# MoSnSe4 (P2_1/m): control of the mean nearest-neighbour distance by variation of the share of Se replaced by S

Runs at different values of the share of Se replaced by S were performed with PBE+D3(BJ) in VASP 6.6.1 in order to bring the mean nearest-neighbour distance of MoSnSe4 (P2_1/m) to 2.47 Å, within 0.01 Å. Runs are possible at 0, 12.5, 50, 75 and 100 % only, and no other settings were considered.

The search is started at 12.5 %, which yields 2.60 Å. A second run is required because the first value lies above the target and a single point does not indicate the direction. At 0 %, 2.62 Å is obtained. Assuming a linear dependence between the last two points, the target would be reached at about 94 %. At 100 %, the nearest setting available, 2.48 Å is obtained. This is within the tolerance of the target, 2.47 Å, and the search was ended after three runs.